## The substitution energy of silicon-doped crystals that contain nitrogen: a targeted search

Among 13 silicon-doped crystals that contain nitrogen, a crystal is sought whose substitution energy equals 0.9 eV to within 0.2 eV. Candidates are calculated one after the other with r2SCAN in the unnamed code.

The table below gives, for each candidate, the change in volume per atom from earlier calculations.

| candidate | crystal structure | defect | change in volume (%) |
|---|---|---|---|
| SrN6 | Fddd | Si-doped, cell of 42 atoms | 2.9 |
| YScInN3 | I4mm | Si-doped, cell of 30 atoms | 6.5 |
| Al2Ga2AsPN2 | P2 | Si-doped, cell of 32 atoms | 0.4 |
| Li2PNO2 | Cmc2_1 | Si-doped, cell of 36 atoms | 1.6 |
| Ti2AlN | P6_3/mmc | Si-doped, cell of 32 atoms | -1.0 |
| NaNO3 | R-3c | Si-doped, cell of 30 atoms | 3.2 |
| AlGa4P2N3 | R3m | Si-doped, cell of 30 atoms | 4.2 |
| Hf2Ti4C3N3 | Cm | Si-doped, cell of 24 atoms | 4.6 |
| Al2GaInN4 | Cm | Si-doped, cell of 32 atoms | 0.3 |
| Y2ScAlN4 | R-3m | Si-doped, cell of 32 atoms | 8.7 |
| Zr2CN | R-3m | Si-doped, cell of 32 atoms | 3.0 |
| In3P2N | P3m1 | Si-doped, cell of 24 atoms | 4.3 |
| AlGa2N3 | P6_3mc | Si-doped, cell of 36 atoms | 0.0 |

In earlier results for silicon-doped crystals that contain nitrogen, the change in volume per atom and the substitution energy mostly rise together: a larger change in volume per atom goes with a higher substitution energy. This is used to select candidates. For Si-doped YScInN3, the first candidate, the calculated substitution energy is 4.3 eV. Since the value is too high, a candidate with a smaller change in volume per atom follows, namely Si-doped SrN6 with 2.9 %. The calculation gives 2.8 eV. The result lies above the target. Moving to a smaller change in volume per atom, the next candidate is Si-doped Al2Ga2AsPN2, at 0.4 %, and it gives 2.3 eV. This is too high, so a crystal with a smaller change in volume per atom is taken next: Si-doped Ti2AlN, whose change in volume per atom is -1.0 %. It gives -0.1 eV. A straight line through the last two results puts the target at a change in volume per atom of about -0.4 %. Of the remaining candidates, Si-doped AlGa2N3 comes nearest (0.0 %), and it gives 0.9 eV. This identifies the crystal sought, after five runs.